An effective electron mass of 0.33 mₑ, within 0.01 mₑ, was sought for ZrHfSiGeTe8 (single layer) by varying the strain along a shortest lattice vector under uniaxial stress. All runs were performed with r2SCAN in the unnamed plane-wave code. The settings available for the runs are limited to -1, 0, +1 and +2 %.

At 0 %, the first calculation yielded 0.36 mₑ. The result exceeds the target. Since one run cannot indicate the direction, a further run was made at -1 %, which yielded 0.41 mₑ. By a linear estimate, the target is reached at about +0.6 %. The run at the nearest setting, +1 %, yielded 0.33 mₑ. At +1 %, the result of 0.33 mₑ satisfies the target of 0.33 mₑ, so that three runs sufficed.